Screening crystals that contain platinum for a crystal with a given mean nearest-neighbour distance

The question here is which of 13 crystals that contain platinum has a mean nearest-neighbour distance of 2.6688 Å, within 0.0100 Å. The mean nearest-neighbour distance is calculated with r2SCAN in GPAW, one candidate at a time. For each candidate, the mean atomic mass is known in advance, as listed here.

| candidate | structure | mean atomic mass (u) |
|---|---|---|
| Cd3PtTeSe3 | P4/mmm | 112.10 |
| V3Pt | Cu3Au type | 86.98 |
| Ba2PtGe3 | P6/mmm | 114.61 |
| Pt3WSi4 | Pm | 110.18 |
| Nb3AlPtMo3 | R3 | 98.58 |
| AuPt3 | Cu3Au type | 195.55 |
| Nb3Pt | Pm-3n | 118.45 |
| PdPtTe2 | P-3m1 | 139.18 |
| LiPt | CsCl type | 101.01 |
| Fe6NiPt | P-6m2 | 73.61 |
| Al2Pt | I4/mmm | 83.01 |
| PtSb2 | P-3m1 | 146.20 |
| Fe2NiCu4Pt | Amm2 | 77.46 |

The choice is guided by a trend seen in earlier results for crystals that contain platinum: a higher mean atomic mass mostly comes with a larger mean nearest-neighbour distance.

1. The first candidate is Fe2NiCu4Pt, and its mean nearest-neighbour distance comes out as 2.5193 Å.
2. This is too low, so we turn to a crystal with a higher mean atomic mass: Nb3Pt, with 118.45 u. It gives 2.6623 Å.

The result agrees with 2.6688 Å within the tolerance, so this is the crystal that was sought.